The goal is an electron affinity of 3.85 eV, with a tolerance of 0.05 eV. We go through 12 films with (010) faces that contain antimony one at a time and calculate the electron affinity with PBE in GPAW 26.7.0. A relaxation with PBEsol precedes these calculations and supplies the crystal structures. Earlier calculations provide the following values of the band gap for the candidates.

```
candidate,crystal structure,film,band gap (eV)
Al3SbAsP(010),Cm,4.1 Å,1.838
Bi3SbTe4Se2(010),Cm,4.3 Å,1.155
AlIn2Sb2As(010),Imm2,19.9 Å,0.422
Sb2Te2Se(010),C2/m,4.2 Å,1.261
Al2Ga4Sb3As3(010),Cm,18.8 Å,0.325
OsSbSe(010),P2_1/c,12.6 Å,0.214
AlGa2Sb3(010),Imm2,19.5 Å,0.567
AlIn2SbAs2(010),Imm2,8.7 Å,0.719
Bi2Sb2Te3S3(010),Cm,4.1 Å,1.466
Al6SbAsP4(010),Cm,17.9 Å,0.588
In4SbAsP2(010),Cm,10.7 Å,0.862
Sb4Te5Se(010),C2/m,8.5 Å,0.618
```

Among films with (010) faces that contain antimony, a larger band gap mostly goes with a smaller electron affinity, according to earlier results. The search uses this to choose among the candidates.

1. A calculation on Sb2Te2Se(010) opens the search and returns 3.25 eV.
2. This is too low, so the next candidate has a smaller band gap: AlGa2Sb3(010), at 0.567 eV. It gives 3.86 eV.

That identifies the crystal in question, which ends the search after two runs.